Crystals that contain mercury: locating a crystal by its Debye temperature

Calculations with MACE-MPA-0 in MACE, done one candidate at a time, were used to find which of 9 crystals that contain mercury has a Debye temperature of 142.92 K, within 8.00 K. Known volumes per atom from earlier calculations, per candidate:

| candidate | structure | volume per atom (Å³) |
|---|---|---|
| HgSe | wurtzite | 31.1 |
| Li4HgRh2Pb | R3m | 16.3 |
| Mg5HgO6 | P2/m | 10.5 |
| Hg4Te2SeS | P3m1 | 33.1 |
| Zn4CdHg3Se8 | R3m | 27.1 |
| ZnHgTeSe | P3m1 | 30.2 |
| ZnCd2HgTe4 | Pm | 34.9 |
| NiCu2Hg | P4/mmm | 13.9 |
| Be3HgSeS3 | P3m1 | 18.0 |

Previous results for crystals that contain mercury say that a larger volume per atom mostly means a lower Debye temperature, at least within this group. The search relies on that.

First candidate: Zn4CdHg3Se8, with a Debye temperature of 182.76 K.

Since the value is too high, a larger volume per atom is needed. ZnHgTeSe, with 30.2 Å³, gives 161.99 K.

A linear estimate through the last two runs gives about 33.0 Å³ in volume per atom. The closest candidate not yet run is Hg4Te2SeS, at 33.1 Å³. It gives 142.50 K.

That is close enough to 142.92 K to be within the tolerance, so this crystal is the one sought.